# Finding the biaxial strain in the (010) plane that gives TaNbP2 (Imm2) its wanted minimum optical phonon frequency

Which biaxial strain in the (010) plane gives TaNbP2 (Imm2) a minimum optical phonon frequency of 173 cm⁻¹, within 1 cm⁻¹, is the question here, and calculations with PBEsol in GPAW settle it. Runs are available at -3, -2, -1 and 0 % and at no other settings.

We begin at 0 % and obtain 163 cm⁻¹. The initial run, at the extreme setting, undershoots. Since nothing lies further out, the search continues inward with -1 %, which returns 167 cm⁻¹. The direction is right, but the step falls short. At -3 %, further along, we obtain 173 cm⁻¹. This is within the tolerance of the target value, so the search ends.